Finding a wanted density among crystals of space group P-6m2

Among 11 crystals of space group P-6m2, one is sought whose density equals 3.93 g/cm³ within 0.20 g/cm³. Each candidate is calculated in turn with PBEsol in VASP. Each candidate's mean atomic mass is known beforehand and appears in the following table.

| candidate | mean atomic mass (u) |
|---|---|
| Ga2NiSnO6 | 41.28 |
| Sc2CuSO3 | 33.36 |
| La2AlGaNi8 | 70.34 |
| La2NiSi3 | 70.13 |
| In7P | 104.34 |
| MgZrInC | 60.59 |
| Pd4SiGe | 87.73 |
| HfAlWC | 100.33 |
| Mg4AgAs3 | 53.73 |
| Y8Bi3SbS6 | 91.79 |
| Cr2SbTe | 88.34 |

For crystals of space group P-6m2, earlier results show a general trend: where the mean atomic mass is higher, the density is mostly higher. This trend guides the choice.

For the first candidate, Ga2NiSnO6, the calculated density is 6.20 g/cm³.

This is too high, so the next candidate should have a lower mean atomic mass: Sc2CuSO3, with 33.36 u. It gives 3.84 g/cm³.

This crystal meets the target of 3.93 g/cm³ within the tolerance, and the search ends after two runs.